This memo records a search among 13 crystals that contain zirconium for a volume per atom of 22.0 Å³ within 0.5 Å³, calculating one candidate at a time with PBEsol in the unnamed code.

The mean atomic mass of each candidate is already known and is listed below.

| candidate | mean atomic mass (u) |
|---|---|
| ZrGe3O8 (Cmmm) | 36.4 |
| Zr2TiAl (P4/mmm) | 64.3 |
| ZrTi4N5 (I4/m) | 35.3 |
| ZrHf2Nb2N5 (Imm2) | 70.4 |
| Ce3ZrO8 (C2/m) | 53.3 |
| Zr3Si3Sb8 (P-6) | 95.1 |
| Zr3Hf (Cu3Au type) | 113.0 |
| ZrTi2C3 (P-3m1) | 37.2 |
| ZrVC2 (R-3m) | 41.5 |
| Zr2HfCN2 (P-3m1) | 66.8 |
| MgSc2ZrO6 (P4/mmm) | 30.1 |
| ZrInN2 (P4/nmm) | 58.5 |
| ZrNb3N4 (I4/mmm) | 53.2 |

The choice of candidate follows a trend seen in earlier results for crystals that contain zirconium. There, a higher mean atomic mass mostly comes with a larger volume per atom.

The search starts with ZrInN2, which gives 12.2 Å³. To raise the value, a crystal with a higher mean atomic mass is taken: Zr3Hf, at 113.0 u. Its result is 22.1 Å³. The target of 22.0 Å³ is met by this crystal, and the search stops here.